## A search over pressure for the wanted mean nearest-neighbour distance of In2NiCu2Ag3 (R3m)

Which pressure brings the mean nearest-neighbour distance of In2NiCu2Ag3 (R3m) to 2.6168 Å? We accept anything within 0.0050 Å. To find out, we run PET-OMAD-S in UPET. Nothing between the listed points is computed. The available settings are 0, 5, 10, 15 and 20 GPa.

Start with 15 GPa. The value comes out at 2.5331 Å. The value came out too low. What we know is that pressure usually brings the atoms closer together. So 5 GPa is the sensible next step. It gives 2.5837 Å. Use the last two points for a linear estimate. That gives about -1.5 GPa. The available setting nearest to it is 0 GPa, with 2.6166 Å. That is close enough to the target. The search took three runs.